**Finding the pressure that gives SiGeSn2 (P-4m2) a chosen lattice parameter a**

For SiGeSn2 (P-4m2), a lattice parameter a of 4.2065 Å is targeted, with a tolerance of 0.0050 Å. The pressure is varied, and each setting is calculated with GFN1-xTB in tblite. Runs could be carried out at 0, 1.5, 3, 4.5 and 6 GPa and at no other setting.

The initial setting is 1.5 GPa. It gives 4.2769 Å. The last result was too high. The correction follows from the fact that pressure usually shortens the lattice parameters. The next run was made at 4.5 GPa. This gave 4.2254 Å. Drawing a straight line through the last two points places the target near 5.6 GPa. At 6 GPa, the nearest setting, the result is 4.2033 Å. This value is within the tolerance. The search ends after three runs.